Target elastic constant C11 within crystals that contain carbon

The task is to find, among 10 crystals that contain carbon, one whose elastic constant C11 is 177.65 GPa within 10.00 GPa. Calculations use PET-OMat-S in UPET 0.3.1, one crystal at a time.

For each candidate, the formation energy from earlier calculations is as follows.

```
candidate    structure  formation energy (eV/atom)
GePb2C           P-4m2                        0.96
Si12Sn3C          P3m1                        0.19
Nb4WCN4           P3m1                       -0.82
Ta3Al2W3C4       P-3m1                       -0.27
Si5Ge3Sn3C5        R3m                        0.47
HfWSiC             R3m                       -0.30
Ti4Ta2CN         P-3m1                       -0.68
HfTi2C2N         P-3m1                       -1.21
Si2GeC3          I-4m2                       -0.05
Si5PbC6           P31m                        0.08
```

Earlier results for crystals that contain carbon show that those with a higher formation energy mostly have a lower elastic constant C11. This guides the choice here.

1. For Si2GeC3, the first candidate, the result is 445.27 GPa.
2. The result exceeds the target, so the search moves to a higher formation energy: GePb2C (0.96 eV/atom) yields 71.01 GPa.
3. A linear estimate gives a formation energy of about 0.67 eV/atom. The closest remaining candidate is Si5Ge3Sn3C5, at 0.47 eV/atom, with 177.69 GPa.

This is the crystal that was sought, and the search ends.